Question: at which biaxial strain in the (100) plane does the volume per atom of CaTa2O6 (P4_2/mnm) reach 13.20 Å³, within 0.01 Å³? Calculations with PBE in VASP 6.6.1 answer it. Runs are possible only at 0, +0.8, +1.6 and +2.4 %.

At +1.6 %, the first result is 13.10 Å³.

Because stretching a crystal usually gives it more volume, a value that is too low calls for a step toward +2.4 %. That run yields 13.20 Å³.

That is within the tolerance. The search ends after two runs.